# Screening crystals of space group P4/mmm for a target formation energy

Goal: one of 14 crystals of space group P4/mmm with a formation energy of -0.978 eV/atom, within 0.100 eV/atom. Candidates are calculated singly with PBE in VASP.

The table gives the mean nearest-neighbour distance of each candidate, taken from earlier calculations.

```
candidate	mean nearest-neighbour distance (Å)
Al2PtIr	2.6388
CaZnF4	2.2680
YBi2BrO4	2.4308
Sr2ZrTiO6	2.1660
TiTa	2.7992
HfNbPb2O6	2.2187
Mg2HfTiO6	2.0855
Pt5SnPb	2.8324
InNi6As	2.5295
LaTi2AgO6	2.1026
TiMnHg2O6	2.0639
Ba3CaN2O	2.5465
SrCaHf2O6	2.2297
LaPt2Sn	3.0552
```

Among crystals of space group P4/mmm, a larger mean nearest-neighbour distance has mostly gone with a higher formation energy in earlier results, and this guides my choice.

First I calculate Sr2ZrTiO6 and get -3.203 eV/atom.

The result is below the target. Next is TiTa, with a larger mean nearest-neighbour distance of 2.7992 Å, which gives 0.122 eV/atom.

A linear estimate from the last two results gives a mean nearest-neighbour distance of roughly 2.5897 Å. The closest remaining candidate is Ba3CaN2O (2.5465 Å), which yields -0.920 eV/atom.

The result lies within the tolerance, so this crystal is the one sought.